The question is which of 13 crystals that contain magnesium reaches a formation energy of -1.643 eV/atom, with a tolerance of 0.060 eV/atom. PBEsol calculations in VASP test one candidate at a time. The table lists the volume per atom for each candidate, taken from earlier calculations.

| candidate | volume per atom (Å³) |
|---|---|
| CaMgSi (P4/nmm) | 22.8 |
| MgRh2O4 (spinel) | 11.1 |
| MgNi2Sn (Heusler) | 14.1 |
| CsRbMg2I3Br3 (P-6m2) | 36.2 |
| MgHf2Ti (Pmm2) | 20.1 |
| MgHg3Te4 (Cm) | 34.3 |
| Mg4GaInAg2S8 (Amm2) | 22.4 |
| LuMgIn3Tl3 (P-4m2) | 24.7 |
| Rb2Mg5Sn3 (I4/mmm) | 29.5 |
| Mg2ZnHgO4 (P4mm) | 11.3 |
| Mg3CdF8 (Cmcm) | 12.0 |
| MgCu2SiO4 (P-3m1) | 10.6 |
| MgZn2GeO4 (Cm) | 12.2 |

For crystals that contain magnesium, earlier results show that the formation energy is mostly higher when the volume per atom is larger, so the next candidate is chosen with that in mind. Calculated first, Rb2Mg5Sn3 gives a formation energy of -0.242 eV/atom. That is too high, so a crystal with a smaller volume per atom comes next: MgZn2GeO4, with 12.2 Å³. It gives -1.610 eV/atom. Its result matches the target of -1.643 eV/atom within the tolerance, and the search stops after two runs.